We want to know at which biaxial strain in the (001) plane the minimum direct gap of NaPN2 (I-42d) comes to 4.524 eV, allowing a deviation of 0.010 eV. Calculations with PBEsol in SIESTA give the answer. You may choose only among 0, +1.5, +3 and +4.5 %, since no other settings can be run.

At 0 %, the first run gives a value of 4.683 eV. The first run was made at an extreme setting, and the result was above the target. This leaves settings on one side only. We therefore try +1.5 % next and obtain 4.630 eV. Following a straight line through the last two points, the target should lie near +4.5 %. So the next run is at +4.5 %, the closest setting, and gives 4.383 eV. The last two runs define a straight line, which crosses the target at about +2.8 %. At +3 %, the nearest available setting, the result is 4.530 eV. That is close enough to 4.524 eV, and no further runs are needed.